Using r2SCAN in VASP 6.6.1, we compute the minimum direct gap of 12 crystals of two elements one by one until a candidate reaches 6.425 eV within 0.200 eV. All calculations use structures that we first relax with PBE. For every candidate, the mean atomic mass is already known and appears in the table below.

| candidate | structure | mean atomic mass (u) |
|---|---|---|
| Si4Sn | Cm | 46.2 |
| GeO2 | C2/c | 34.9 |
| ZnF2 | rutile | 34.5 |
| InP | zinc blende | 72.9 |
| Ta3N5 | Cmcm | 76.6 |
| CdSb | Pbca | 117.1 |
| La2O3 | Pbcn | 65.2 |
| SiO2 | P3_221 | 20.0 |
| HfS2 | P4_2/nmc | 80.9 |
| La2O3 | P-3m1 | 65.2 |
| FeP2 | Pnnm | 39.3 |
| CaF2 | Pmc2_1 | 26.0 |

The choice of candidates follows a trend seen in earlier results for crystals of two elements. In these, a higher mean atomic mass usually comes with a smaller minimum direct gap. Our first calculation, for InP, gives 0.876 eV. This is too low, so we turn to a crystal with a lower mean atomic mass: SiO2, with a mean atomic mass of 20.0 u, gives 6.512 eV. The value matches the target of 6.425 eV within the tolerance, so this crystal ends the search after two runs.